### Searching crystals that contain silicon for a chosen mean nearest-neighbour distance

The target is a mean nearest-neighbour distance of 1.7999 Å, with a tolerance of 0.0300 Å. There are 12 crystals that contain silicon to choose from. We calculate them one at a time, with CHGNet 0.3.0+D3(BJ) in the chgnet package.

Before starting, look at the mean atomic mass. The table gives it for all candidates.

| candidate | structure | mean atomic mass (u) |
|---|---|---|
| SiGe | zinc blende | 50.4 |
| SiSeS | P3m1 | 46.4 |
| SiO2 | C2 | 20.0 |
| SiGeO4 | P-42_1m | 27.5 |
| CaSiO3 | cubic perovskite | 23.2 |
| Co2SiGe | P2_1 | 54.6 |
| K6Si2O7 | P2_1/c | 26.9 |
| SiO2 | Fd-3m | 20.0 |
| SiGeO4 | Cmmm | 27.5 |
| ZrHfSiO6 | P2 | 43.8 |
| RhSi | P2_13 | 65.5 |
| SiO2 | C2/c | 20.0 |

Earlier work on crystals that contain silicon gives us a hint. If the mean atomic mass is higher, the mean nearest-neighbour distance is mostly larger as well. We follow this hint when choosing. The search starts at RhSi. There the mean nearest-neighbour distance is 2.4414 Å. This result is too high. So we pick a crystal with a lower mean atomic mass. We choose SiGeO4 (P-42_1m), whose mean atomic mass is 27.5 u. It gives 1.7987 Å. That is a match. The crystal meets the target of 1.7999 Å, and the search ends after two runs.